The question is which pressure gives CoAs (Pnma) a shortest interatomic distance of 2.259 Å, with a tolerance of 0.001 Å. PBEsol calculations in the unnamed code settle it. Only the settings -1, 0, 0.3, 0.7, 1.5, 3, 5, 7.5 and 10 GPa are available for calculation, and no values in between can be run.

The search begins at 0 GPa, with a result of 2.278 Å. It is known that pressure usually brings the atoms closer together. Because the current value is too high, the next run used 1.5 GPa and obtained 2.274 Å. By a straight line through the last two runs, the target lies at about 7.13 GPa. Taking the nearest setting, 7.5 GPa, the result is 2.259 Å. Since the result is within the tolerance, the search ends.

The table below lists every run described above, in the order in which they were made.

```json
[
  {"pressure (GPa)": 0, "shortest distance (Å)": 2.278},
  {"pressure (GPa)": 1.5, "shortest distance (Å)": 2.274},
  {"pressure (GPa)": 7.5, "shortest distance (Å)": 2.259}
]
```